I want to find, among 10 films with (100) faces, one with an ionisation energy of 6.9 eV within 0.1 eV. Each candidate is calculated separately with revTPSS in VASP 6.6.1. Before these calculations, I relaxed the crystal structures with r2SCAN.

From earlier calculations, the candidates have the following band gaps.

\begin{tabular}{lrrr}
\hline
candidate & crystal structure & film & band gap (eV) \\
\hline
HfSiO4(100) & P-42\_1m & 6.7 Å & 3.7 \\
AlGa4Sb5(100) & Imm2 & 4.3 Å & 1.1 \\
CsCSN(100) & Pnma & 7.9 Å & 4.4 \\
In3As2P(100) & I-4m2 & 8.5 Å & 1.1 \\
GaIn2SbAs2(100) & Imm2 & 8.6 Å & 1.1 \\
Cd2SeS(100) & Pmn2\_1 & 6.4 Å & 1.8 \\
CdHgS2(100) & Pmn2\_1 & 12.7 Å & 1.2 \\
SnPb2Te2Se(100) & Imm2 & 8.9 Å & 0.6 \\
Pb5SeS4(100) & C2/m & 12.3 Å & 1.1 \\
Al2O3(100) & C2/m & 11.5 Å & 4.6 \\
\hline
\end{tabular}

In earlier results for films with (100) faces, the ionisation energy is mostly higher when the band gap is larger. This tells me which candidate to try. I start with CsCSN(100), whose ionisation energy comes out as 5.5 eV. The result is below the target. Next I try Al2O3(100), whose band gap is larger (4.6 eV), and obtain 6.9 eV. The result is within the tolerance, so this is the crystal I wanted.